The aim is to find the share of Ag replaced by Cu at which AgBr (rock salt) has a mean nearest-neighbour distance of 2.885 Å, to within 0.010 Å. The runs use GFN1-xTB in tblite 0.8.0. Calculations can be done at 0, 25, 50, 75 and 100 % and at no other setting.

A first run at 0 % comes out at 2.929 Å. We started at the end of the range, and the result came out too high. That leaves settings on one side only. Next is 25 %, which gives 2.882 Å. That matches 2.885 Å within the tolerance, so no more runs are needed.